# Dependence of the change in volume per atom of Cu (fcc) on pressure

To locate the pressure that brings the change in volume per atom of Cu (fcc) to -4.75 % (tolerance 0.20 %), we carried out a series of PBEsol calculations with VASP 6.6.1. Calculations are available only at the following settings: 3, 6, 9 and 12 GPa.

An initial calculation at 6 GPa yields -3.26 %.

The result is too high. Because one run does not reveal the trend, a further calculation at 9 GPa was carried out, giving -4.70 %.

With the target of -4.75 % reproduced within the tolerance, the search is complete.